Question: which share of Ni replaced by Pt brings the density of states near the Fermi level of FeNi (R-3m) to 1.054 states/eV per atom, within 0.006 states/eV per atom? We use PBE calculations in VASP to find out. You can run the calculation at 0, 33.3, 66.7 and 100 %, but at no other setting.

We start at 100 %. The result is 0.930 states/eV per atom.
Our first run took an end setting. The value came out too low. So we can only move in one direction. We try 66.7 % and get 0.976 states/eV per atom.
A straight line through the last two points crosses the target near 10 %. The closest setting we can run is 0 %. It gives 1.056 states/eV per atom.
That meets the target of 1.054 states/eV per atom. No more runs are needed.